The aim was a density of states near the Fermi level of 0.33 states/eV per atom for Li3Ga2 (R-3m), to within 0.01 states/eV per atom, by adjusting the thickness of a film with (0001) faces. The calculations used r2SCAN in GPAW. Structural relaxation was carried out separately, with PBEsol, prior to these calculations. Runs are possible at 4.6, 9.2, 13.8 and 18.4 Å and at no other settings.

At 13.8 Å, the calculation gives 0.39 states/eV per atom. The value is above the target. Since one point does not indicate the direction, I tried 9.2 Å next, which gave 0.40 states/eV per atom.

Since the previous step went the wrong way, 18.4 Å was tried next and gave 0.33 states/eV per atom. This agrees with 0.33 states/eV per atom within the tolerance, so no further runs are needed.